Dependence of the volume per atom of Co3NiCu (R3m) on strain along [0001] under uniaxial stress

The question addressed was at what strain along [0001] under uniaxial stress the volume per atom of Co3NiCu (R3m) would be 11.151 Å³, with a tolerance of 0.008 Å³. It was answered by a series of SevenNet-0 calculations in SevenNet. The calculations were restricted to -1.6, -0.8, 0, +0.8 and +1.6 %, and no other settings were available.

The first run, at 0 %, gave 11.112 Å³. The current value was too low, and because stretching a crystal usually gives it more volume, the search turned to the side this implied. At +1.6 % the result was 11.193 Å³. A straight line through the last two results reached the target at about +0.77 %. The nearest available setting was +0.8 %, which gave 11.151 Å³. This met the target of 11.151 Å³ within the tolerance, and no further runs were made.

The runs were made in the order shown in the table below.

| strain (%) | volume per atom (Å³) |
|---|---|
| 0 | 11.112 |
| 1.6 | 11.193 |
| 0.8 | 11.151 |